**The surface energy of films with (11-20) faces: a search for a set value**

The task is to find a crystal with a surface energy of 1.33 J/m², within 0.06 J/m². There are 11 films with (11-20) faces to choose from. We calculate them one by one with SevenNet-l3i5 in SevenNet 0.13.0.

We already have the mean nearest-neighbour distance for all candidates from earlier calculations. They are listed below.

```
candidate	crystal structure	film	mean nearest-neighbour distance (Å)
Al2Ga3As4P(11-20)	R3m	6.0 Å	2.43
PdTeSe(11-20)	P3m1	7.9 Å	2.59
LiNbO3(11-20)	R3c	7.8 Å	1.90
CrMo3N4(11-20)	P-6m2	7.0 Å	2.05
MoN(11-20)	P6_3/mmc	4.3 Å	2.06
Li4CuAgSb2(11-20)	R3m	9.2 Å	2.67
Mg2Zn3TeSe4(11-20)	R3m	8.2 Å	2.49
CoIrSi4(11-20)	R-3m	5.8 Å	2.33
In2AsP(11-20)	R3m	8.5 Å	2.60
BaGaCu2(11-20)	R-3m	8.7 Å	2.67
Co3Ge2(11-20)	P-6m2	5.8 Å	2.37
```

We choose the next candidate with a rule from earlier results. For films with (11-20) faces, the surface energy is mostly lower when the mean nearest-neighbour distance is larger. The first candidate is BaGaCu2(11-20). Its surface energy comes out as 0.65 J/m². The value is below the target. Next comes Co3Ge2(11-20), whose mean nearest-neighbour distance is smaller at 2.37 Å. The result is 1.36 J/m². It is within the tolerance, so the search ends with this crystal.